The task is to find the biaxial strain in the (0001) plane at which Zr5Al2C3 (R-3m) has a density of 5.847 g/cm³. A deviation of 0.020 g/cm³ is allowed. Each run is a calculation with PBEsol, done in VASP 6.6.1. Only the following settings can be computed: -4.5, -3, -1.5 and 0 %.

We start at −4.5 %. The result is 5.963 g/cm³. We have a value that is too high. It is known that stretching a crystal usually lowers its density. This points to −3 % as the next setting. That run gives 5.844 g/cm³. This meets the target of 5.847 g/cm³ within the tolerance. The search took two runs. For exactly 5.847 g/cm³, interpolation between the runs gives about −3.04 %.